## Finding the pressure that gives CsAgO (I4/mmm) the wanted band gap

For CsAgO (I4/mmm), we search for the pressure that gives a band gap of 1.246 eV within 0.010 eV, calculating each setting with WC in FLEUR. Before the calculations, all structures were relaxed with a different method, PBEsol. Keep in mind that calculations are available only at 0, 2, 4 and 6 GPa, so the answer has to be one of these settings.

Starting at 0 GPa, we find 1.431 eV. Result of the first run, at an extreme setting: too high. Settings on one side are therefore excluded, and 2 GPa is run next. It gives 1.359 eV. A straight line through the last two runs reaches the target at about 5.1 GPa. The nearest available setting is 6 GPa, which gives 1.156 eV. The linear estimate through the last two runs is about 4.2 GPa. At 4 GPa, the nearest setting available, the result is 1.250 eV. This meets the target of 1.246 eV within the tolerance, so no further runs are needed.

The following table gathers every run from the steps above, in the order they were made.

```json
[
  {"pressure (GPa)": 0, "band gap (eV)": 1.431},
  {"pressure (GPa)": 2, "band gap (eV)": 1.359},
  {"pressure (GPa)": 6, "band gap (eV)": 1.156},
  {"pressure (GPa)": 4, "band gap (eV)": 1.250}
]
```